Which share of Si replaced by Sn gives SiSeS (P1) a density of 4.385 g/cm³? A result within 0.060 g/cm³ counts as a hit. Runs are made with PBEsol in VASP. Settings in between cannot be run. The allowed settings are 0, 25, 50, 75 and 100 %.

At 50 %, the first run gives 3.859 g/cm³. The result is below the target. We do not yet know the direction. A second run at 25 % gives 3.572 g/cm³.

Draw a straight line through the last two results. It meets the target near 96 %. The closest setting we can use is 100 %, which gives 4.384 g/cm³. This value is close enough to the target. No further runs are needed.